## Si2N2O (Cmc2_1): finding the right biaxial strain in the (100) plane for a target band gap

At which biaxial strain in the (100) plane does the band gap of Si2N2O (Cmc2_1) come to 4.917 eV, give or take 0.020 eV? We answer this with PBE+D3(BJ) runs in CP2K. The available settings are limited to -1, 0, +1 and +2 %, and the answer must be sought among these.

At 0 % the first run comes out at 5.163 eV. Too high so far. To see which direction helps, a second run at -1 %: 5.255 eV.

From a straight line through the two latest results, the target should be near +2.7 %. At +2 %, the closest option, the result is 4.917 eV. Close enough to 4.917 eV, so we're done.